The question is which of 14 crystals that contain vanadium has a formation energy of −0.307 eV/atom, within 0.040 eV/atom. The formation energy is calculated with PET-OMat-S in UPET, one candidate at a time. Previous calculations provide the volume per atom for all candidates, as follows:

| candidate | structure | volume per atom (Å³) |
|---|---|---|
| V3AlC2 | P6_3/mmc | 11.080 |
| VPd3 | I4/mmm | 14.618 |
| VAg3 | P4/mmm | 16.760 |
| VCo2 | CdI2 type | 11.444 |
| NbV2Zn | Ama2 | 14.965 |
| VNi3Si8 | Cmmm | 13.808 |
| VMnZn | Ama2 | 13.245 |
| Ti2V2SiGe3 | Fmm2 | 15.099 |
| V3Mn3SnPb | P-6m2 | 14.780 |
| V2Zn5Al | C222 | 14.745 |
| Hf3VN4 | Imm2 | 10.982 |
| V4WCN4 | P3m1 | 9.119 |
| ZrV2 | cubic Laves | 16.532 |
| Ta3VN2 | P3m1 | 12.847 |

For crystals that contain vanadium, earlier results show a higher formation energy mostly in those with a larger volume per atom. The search follows this.

I started with Hf3VN4. Its formation energy comes out as −1.531 eV/atom. Too low. I moved to a larger volume per atom with ZrV2 (16.532 Å³), which gives 0.036 eV/atom. A linear estimate through the last two results puts the volume per atom at about 15.317 Å³. The nearest remaining crystal, Ti2V2SiGe3 at 15.099 Å³, gives −0.317 eV/atom. So this crystal is the one that was wanted, and no further candidates need to be checked.